The search covers 8 crystals that contain germanium. Band gap is calculated successively with PBEsol0 in PySCF until a value within 0.100 eV of 3.180 eV is found. Before the property calculations, each structure was relaxed with PBE. Mean atomic mass of the candidates, known in advance:

| candidate | structure | mean atomic mass (u) |
|---|---|---|
| Si5Ge3 | P-43m | 44.79 |
| GeSiC2 | P6_3mc | 31.18 |
| HfGeO3 | Amm2 | 59.82 |
| CsGeI2Cl | Pmmm | 98.96 |
| GeC | zinc blende | 42.32 |
| Ge5C3 | P-43m | 49.90 |
| GeSiO3 | Amm2 | 29.74 |
| GePb3TeSe3 | Cm | 132.34 |

The choice of the next candidate follows a trend seen in earlier results for crystals that contain germanium: a higher mean atomic mass mostly comes with a smaller band gap.

The first candidate is HfGeO3. Its band gap is 4.253 eV.

Too high. Next candidate with a higher mean atomic mass: CsGeI2Cl (98.96 u), result 3.183 eV.

The crystal sought has been found, after two runs.